Which of 10 crystals of two elements has a volume per atom of 13.147 Å³ within 0.500 Å³? The volume per atom is calculated with MACE-MPA-0 in MACE, one candidate at a time. For all candidates, the mean atomic mass is known beforehand and listed below.

| candidate | structure | mean atomic mass (u) |
|---|---|---|
| PdTe2 | CdI2 type | 120.5 |
| Ti2Co | antifluorite | 51.6 |
| Ta2Se5 | Cmmm | 108.1 |
| NbSb2 | C2/m | 112.1 |
| As2O5 | Cmmm | 32.8 |
| Pd2Ge | P-62m | 95.2 |
| RhRu3 | R-3m | 101.5 |
| ZrS2 | I4_1/amd | 51.8 |
| NaO | P-62m | 19.5 |
| PtSi | Pnma | 111.6 |

Earlier results for crystals of two elements show that those with a higher mean atomic mass mostly have a larger volume per atom, which guides the choice.

The search begins with Ta2Se5, with a volume per atom of 28.154 Å³. Being too high, the result calls for a lower mean atomic mass. NaO, with 19.5 u, gives 13.295 Å³. This crystal matches the target of 13.147 Å³ within tolerance and is the one sought, found after two runs.